Calculations with PBEsol in GPAW 26.7.0 are used to locate the pressure at which the minimum direct gap of SiGeO4 (P6_3mc) reaches 4.354 eV to within 0.060 eV. Runs are limited to 0, 5, 10 and 20 GPa, and no intermediate settings are available.

The initial calculation at 20 GPa yields 5.138 eV. A value that is too high at the outermost setting leaves only one direction for the search. The next run therefore used 5 GPa, and the value obtained was 4.388 eV. With this, the target of 4.354 eV is met within the tolerance, and the search stops here.